The aim here is to find the biaxial strain in the (0001) plane at which the mean nearest-neighbour distance of Zn2HgTe2Se (P3m1) equals 2.568 Å to within 0.001 Å. The calculations use PBEsol as implemented in VASP 6.6.1. Calculations are available only at -3.6, -2.4, -1.2 and 0 %.

At 0 %, the starting point, the value is 2.578 Å. So far the value is too high. It is known that stretching a crystal usually moves its atoms apart. The next run accordingly used -2.4 % and obtained 2.559 Å.

From a linear estimate through the last two points, the target lies at about -1.3 %. The next run therefore uses -1.2 % and gives 2.568 Å. This lies within the tolerance, and the search ends after three runs.